### How biaxial strain in the (110) plane controls the density of SrF2 (fluorite)

Calculations in VASP 6.6.1 with PBEsol are used here. They should find the biaxial strain in the (110) plane at which SrF2 (fluorite) reaches a density of 4.39 g/cm³, within 0.01 g/cm³. Each run must use one of the listed settings. These are -2, -1, 0, +1 and +2 %.

At 0 %, the first run gives 4.35 g/cm³. Our value is too low. Because stretching a crystal usually lowers its density, the search moves toward -1 %. That run gives 4.40 g/cm³. The result matches 4.39 g/cm³ within the tolerance. We stop here.